At which biaxial strain in the (001) plane does Ga2TeS (Ima2) have a mean nearest-neighbour distance of 2.6048 Å, within 0.0020 Å? This is determined with PBE calculations in GPAW. The available settings are limited to -1.5, -0.75, 0, +0.75 and +1.5 %. No other values can be run.

The first run, at 0 %, gives 2.6146 Å. Stretching a crystal usually moves its atoms apart. As the value is too high, -1.5 % is the next setting to try. It gives 2.5962 Å. A linear estimate from the last two runs puts the target at about -0.80 %. The run at -0.75 %, the closest setting, gives 2.6055 Å. The target is met within the tolerance, which ends the search.